Which of 15 crystals of space group C2 that contain oxygen has a minimum direct gap of 6.92 eV, within 0.10 eV? Each candidate is calculated in turn. The calculations use HSE06@PBE in GPAW 26.7.0. All structures had first been relaxed with r2SCAN. The mean atomic mass needs no calculation here. The known values are listed below.

```
candidate,mean atomic mass (u)
Li2TaNbO6,38.4
MgGe3O7,32.2
Si2GePbO8,38.7
HfSi2GeO8,36.3
Si3GeO8,23.7
YInSi2O7,33.8
K2TaNbO6,44.8
TaNbAg2O6,58.6
Si2GeO6,25.0
La2TaNbO8,56.6
Ga3AsP2O12,29.9
ZnGe2SnO7,40.1
Ge3SnO7,40.8
Na2TaNbO6,41.6
GeSnO4,42.6
```

Earlier results for crystals of space group C2 that contain oxygen show a trend. Those with a higher mean atomic mass mostly have a smaller minimum direct gap. This guides the choice. The rule applies only to crystals of space group C2 that contain oxygen.

1. A first calculation for La2TaNbO8 gives 5.95 eV.
2. That is too low. The next candidate has a lower mean atomic mass. It is K2TaNbO6, with a mean atomic mass of 44.8 u. It gives 5.91 eV.
3. Against the rule of thumb, K2TaNbO6 moved the value away from the target. The mean atomic mass does not settle everything. The search carries on. To raise the result, a candidate with a lower mean atomic mass was selected, namely HfSi2GeO8 (36.3 u). It gave 6.48 eV.
4. The last two results suggest, on a straight line, a mean atomic mass of about 29.7 u. The nearest candidate still open is Ga3AsP2O12 (29.9 u). Its result is 6.02 eV.
5. For Ga3AsP2O12, the value went the wrong way. The rule of thumb failed here. The mean atomic mass alone does not decide. The search continues. Since the result is too low, Si3GeO8 is chosen next for its lower mean atomic mass of 23.7 u. Its calculated value is 6.83 eV.

This is the crystal sought. The search is complete.